Goal: find the biaxial strain in the (001) plane at which the minimum direct gap of YBiSbBrO4 (I4/mmm) reaches 1.14 eV, within 0.01 eV. We run PBEsol calculations in SIESTA. The setup allows runs at -0.75, 0, +0.75 and +1.5 % and at no other settings.

The run at 0 % gives 1.33 eV. Above target, direction unknown. Second run at +1.5 %: 1.14 eV. We stop at +1.5 %, where the value of 1.14 eV meets the target. The search uses two runs.